# Searching crystals that contain aluminium for a wanted minimum direct gap

The aim is to find, among 15 crystals that contain aluminium, a crystal whose minimum direct gap is 4.590 eV within 0.100 eV. We calculate one candidate after another, using MS2 in GPAW. The geometries were not relaxed in this step, but earlier with r2SCAN. The table below lists the known mean atomic mass of each candidate.

| candidate | structure | mean atomic mass (u) |
|---|---|---|
| BaZrAl2O6 | P4/mmm | 37.9 |
| AlGa2BN4 | Pm | 29.2 |
| Al2CuAgTe4 | I-4 | 92.0 |
| AlCdS2Cl | P2/m | 47.8 |
| AlGaInP3 | P3m1 | 50.7 |
| Sc2AlGaO6 | Cm | 28.3 |
| Al3Ga3As2P4 | Pmm2 | 47.0 |
| AlGa3P4 | Cm | 45.0 |
| AlIn2AsP2 | I-4m2 | 65.6 |
| YAlO3 | R32 | 32.8 |
| Al5BN6 | P3m1 | 19.1 |
| Al4AsP3 | Pm | 34.5 |
| CaHfAl2O6 | P4/mmm | 36.9 |
| Al4AsP3 | Amm2 | 34.5 |
| AlGa4InP6 | P3m1 | 50.5 |

To choose the next candidate, we rely on a trend seen in earlier results for crystals that contain aluminium: a higher mean atomic mass mostly comes with a smaller minimum direct gap.

Starting with AlGa2BN4, we get 3.134 eV. Since this falls short, the next candidate should have a lower mean atomic mass. We take Al5BN6, with 19.1 u, and get 4.622 eV. With this result inside the tolerance, the search has found its crystal after two runs.